## Finding the biaxial strain in the (0001) plane that gives MoN (P6_3mc) the wanted density

The task is to find the biaxial strain in the (0001) plane that brings the density of MoN (P6_3mc) to 8.95 g/cm³, within 0.02 g/cm³, using PET-MAD-S 1.6 in UPET. The runs available to us cover -1.2, 0, +1.2 and +2.4 %, and nothing in between.

The first run, at 0 %, gives 9.07 g/cm³. Here is the reasoning. The value is too high, and stretching a crystal usually lowers its density. Following that, we pick +2.4 % and get 8.81 g/cm³. From a linear estimate based on the last two runs, the target should be near +1.1 %, so the next run is at +1.2 %, the nearest available, giving 8.94 g/cm³. Here the result is inside the tolerance, and the search is done after three runs.

All the runs just described are collected below, in the order they were carried out.

| strain (%) | density (g/cm³) |
|---|---|
| 0 | 9.07 |
| 2.4 | 8.81 |
| 1.2 | 8.94 |